**Finding the biaxial strain in the (001) plane that gives W3Mo2N5 (Cm) a wanted density**

At which biaxial strain in the (001) plane does the density of W3Mo2N5 (Cm) reach 13.307 g/cm³, within 0.010 g/cm³? This is answered with r2SCAN calculations in VASP. Possible runs are restricted to the settings -1, -0.5, 0, +0.5 and +1 %.

At +1 % the result is 13.083 g/cm³. So far the result is too low. From physics we know that stretching a crystal usually lowers its density. Following that, the next run is at 0 %, which gives 13.231 g/cm³.

From the last two results, a straight line meets the target at roughly -0.51 %. The run at -0.5 %, the closest available, gives 13.302 g/cm³. Since this lies within the tolerance, the setting is accepted and the search ends.

Below is the full list of runs, in the same order as they were made.

| strain (%) | density (g/cm³) |
|---|---|
| 1 | 13.083 |
| 0 | 13.231 |
| -0.5 | 13.302 |